### Which of the crystals that contain hafnium comes closest to the target formation energy

Our aim was to identify, among 9 crystals that contain hafnium, a crystal with a formation energy of -1.342 eV/atom to within 0.090 eV/atom. Each candidate's formation energy was calculated in turn with PBE in VASP. Previous calculations provide the mean nearest-neighbour distance for all candidates, which are summarised in the table that follows.

| candidate | mean nearest-neighbour distance (Å) |
|---|---|
| ZrHf5N6 (P-6m2) | 2.271 |
| Hf3Ti4N7 (R-3m) | 2.184 |
| ZrHf3O8 (Immm) | 2.096 |
| HfSnO3 (cubic perovskite) | 2.239 |
| HfNb4N5 (I4/m) | 2.184 |
| MgHfO3 (P4/mbm) | 2.108 |
| HfSi5Ge6 (P3m1) | 2.448 |
| Hf2V2SiGe (P4mm) | 2.615 |
| HfSnO4 (R-3m) | 2.193 |

For crystals that contain hafnium, previous results indicate that the formation energy tends to be higher where the mean nearest-neighbour distance is larger, and the choice of the next candidate followed this trend.

The search opened with HfSnO3, which gave -2.449 eV/atom. As that fell short of the target, HfSi5Ge6 followed, a crystal with a larger mean nearest-neighbour distance (2.448 Å), and it gave 0.138 eV/atom. Following a straight line through the previous two results, we looked for a mean nearest-neighbour distance near 2.328 Å. The best match left was ZrHf5N6, with 2.271 Å, and it gave -1.725 eV/atom. No crystal matching the target of -1.342 eV/atom was found. According to the rule that steered the search and the values computed so far, the wanted crystal would have a mean nearest-neighbour distance somewhere between 2.271 Å and 2.448 Å, and the untried candidates all lie outside this window. The result closest to it was ZrHf5N6's, at -1.725 eV/atom, after three runs in all.